# Determination of the biaxial strain in the (010) plane at which Ga4GeO8 (C2/m) attains a specified mean nearest-neighbour distance

This entry determines, by calculations with MACE-MPA-0 in MACE 0.3.16, the biaxial strain in the (010) plane that brings the mean nearest-neighbour distance of Ga4GeO8 (C2/m) to 1.8893 Å within 0.0020 Å. Runs can be performed only at -2, -1, 0, +1 and +2 %.

The first calculation, at 0 %, yields 1.8739 Å.

The last value was too low, and stretching a crystal usually moves its atoms apart. Accordingly, +2 % is tried next and yields 1.8901 Å. This falls within the tolerance of the target, so the search ends.